# Matching a wanted density among crystals that contain molybdenum

Our goal is a crystal with a density of 6.085 g/cm³, within 0.300 g/cm³, among 9 crystals that contain molybdenum. With r2SCAN in the unnamed plane-wave code, we calculate one candidate at a time until we find one. We can use the mean atomic mass, which is already known for all candidates, and which the table below lists.

```
candidate,mean atomic mass (u)
WMoC2 (Imm2),76.0
Nb2V3Mo (R-3m),72.4
VMo7C4 (P3m1),64.2
TiMoC (I4_1md),51.9
WMoN2 (Pmc2_1),77.0
TiNbMo2 (C2/m),83.2
TaMo3 (Cmmm),117.2
PtIrMo6 (Pm-3),120.4
Na2MoO4 (Cmcm),29.4
```

Earlier results for crystals that contain molybdenum show that those with a higher mean atomic mass mostly have a higher density, and we use this to guide the choice of candidates.

As a first candidate we take WMoN2, which gives 12.629 g/cm³.

The result lies above the target. Following the rule of thumb, we pick a crystal whose mean atomic mass is lower, namely Na2MoO4 (29.4 u), and obtain 3.289 g/cm³.

A straight line through the last two results puts the target at a mean atomic mass of about 43.6 u. Of the candidates left, TiMoC is closest, at 51.9 u. It gives 6.686 g/cm³.

After three runs, the search ends without a match. Judging by the results so far and the rule that guided the search, the crystal we want should have a mean atomic mass between 29.4 u and 51.9 u, yet none of the untried candidates falls in that range. The closest result was that of TiMoC, at 6.686 g/cm³.